Which of 9 crystals that contain aluminium has a band gap of 4.00 eV, within 0.10 eV? We calculate the band gap for one candidate at a time, using HSE06 in VASP 6.6.1. These results rest on structures relaxed with r2SCAN, which is another method than the one used here.

The table below gives the mean atomic mass of each candidate, which is known in advance.

| candidate | structure | mean atomic mass (u) |
|---|---|---|
| AlInAsP | R3m | 62 |
| Al3Ga2As4P | Imm2 | 55 |
| Al6AsN5 | P31m | 26 |
| GaAlN2 | Pmc2_1 | 31 |
| CaAlBiO | P6_3mc | 73 |
| Sc3Al3Ga2In3BN12 | P3 | 37 |
| AlMo4S8 | F-43m | 51 |
| AlGa3SbP3 | Pmm2 | 56 |
| Al6As5N | P31m | 46 |

A trend from earlier results guides the choice. Among crystals that contain aluminium, those whose mean atomic mass is higher mostly have a band gap that is smaller.

First in line is AlMo4S8. The calculated band gap is 0.00 eV.

That is too low, so next we pick a crystal with a lower mean atomic mass: Al6AsN5, at 26 u. It gives 3.97 eV.

This is within the tolerance of the target, so this crystal is the one we were looking for.